Which of 14 crystals of space group P-43m has a Debye temperature of 368.41 K, to within 20.00 K? To answer this, candidates are calculated one after another with MACE-MPA-0, using MACE.

For each candidate, the volume per atom has been determined in earlier calculations. These values are as follows.

```
candidate    volume per atom (Å³)
Li4Zn4As3P                 17.331
AlGa7Pt4                   17.981
Y2Mg3Bi4                   37.844
Ta3SiC4                    12.889
Ga3InP4                    22.377
Ga4Sb3As                   28.285
Na3LiBr4                   33.577
Ti4Pt4Si3Ge                17.345
Li4Mg4AsP3                 18.422
TaSi3C4                    11.436
Al4PN3                     12.592
Hf4CoIr3Sb4                20.505
SiC7                        6.831
AlB3P4                     13.347
```

Among crystals of space group P-43m, earlier results indicate that a larger volume per atom mostly goes with a lower Debye temperature. The selection of candidates is guided accordingly.

1. The search started from Hf4CoIr3Sb4, for which the calculated Debye temperature is 289.16 K.
2. The result lies below the target. Accordingly, AlGa7Pt4 was selected, whose volume per atom of 17.981 Å³ is smaller. Its calculation yielded 173.16 K.
3. The outcome for AlGa7Pt4 departs from the rule of thumb, as it moved away from the target. This shows that volume per atom alone does not decide the matter. The search goes on. Because the result is too low, a candidate with a smaller volume per atom followed, namely Al4PN3 with 12.592 Å³. The calculated value is 696.91 K.
4. A straight line through the last two results places the target at a volume per atom of about 15.972 Å³. Of the remaining candidates, Li4Zn4As3P comes nearest, at 17.331 Å³, and it gave 366.35 K.

The result matches the target of 368.41 K, so this is the crystal that was looked for.